We want the strain along [001] under uniaxial stress at which HfTiO4 (I-4m2) has a volume per atom of 13.301 Å³, with a tolerance of 0.007 Å³. Each run is an RPBE calculation in SIESTA. Runs can be done at 0, +1, +2 and +3 %, and at no other setting.

Run 1 is at +2 % and gives 13.352 Å³. At this point the result is too high. It is known that stretching a crystal usually gives it more volume. Applying this, the next setting is 0 %, and the run gives 13.254 Å³. A linear estimate from the last two runs puts the target near +1.0 %. We use the closest available setting, +1 %. It gives 13.304 Å³. The value is close enough to the target of 13.301 Å³, so no further run is needed.

All runs from this section are collected in the following table, in the order they were carried out.

```
strain (%)  volume per atom (Å³)
2                         13.352
0                         13.254
1                         13.304
```